The aim here is to find the biaxial strain in the (001) plane at which the strain normal to the plane of AlCo (CsCl type) reaches 0.93 % within 0.08 %, using PBE calculations in Quantum ESPRESSO 7.5. Runs are available at -1, -0.5, +0.5 and +1 % and at no other settings, which means the setting in question can only be one of these.

Starting at +0.5 %, the calculation gives -0.43 %. It is known that a crystal that is stretched in a plane usually gets thinner across it. With the current value too low, this pointed the search toward -0.5 %, and the run there gave 0.45 %. A straight line through the last two runs reaches the target at about -1.05 %, so the nearest available setting, -1 %, is taken next and gives 0.93 %. This lies within the tolerance, so the search ends here after three runs.

The table below lists every run described above, in the order in which it was carried out.

```
strain (%)	normal strain (%)
0.5	-0.43
-0.5	0.45
-1	0.93
```